Finding the pressure for a target mean nearest-neighbour distance in Si5GeN8 (R-3m)

The goal is a mean nearest-neighbour distance of 1.8484 Å for Si5GeN8 (R-3m), within 0.0008 Å. The setting varied is the pressure. Calculations use GFN1-xTB in tblite. The available settings are limited to 0, 1.5, 3 and 6 GPa.

Run one uses 0 GPa. It yields 1.8522 Å. The value so far is too high. Since pressure usually brings the atoms closer together, the next setting is taken from the side this points to. That setting is 3 GPa. It gives 1.8443 Å.

The linear estimate through the two latest points is 1.4 GPa. Rounded to an available setting, this is 1.5 GPa. The calculation there gives 1.8482 Å. The result is close enough to the target. The search finishes after three runs.